Setting the density of Co3Ir (P-6m2) through the share of Ir replaced by Rh

For Co3Ir (P-6m2), the share of Ir replaced by Rh is sought at which the density equals 11.658 g/cm³ within a tolerance of 0.100 g/cm³. The calculations use PBE in GPAW 26.7.0. At settings other than 0, 33.3, 66.7 and 100 %, no runs could be done.

The search begins at 100 %, where the result is 9.672 g/cm³.

The value from the first run is too low, and that run used the extreme setting. Accordingly, the search continues on the one remaining side with 33.3 %, which gives 11.644 g/cm³.

The deviation from the target is now within the tolerance, and the search is concluded.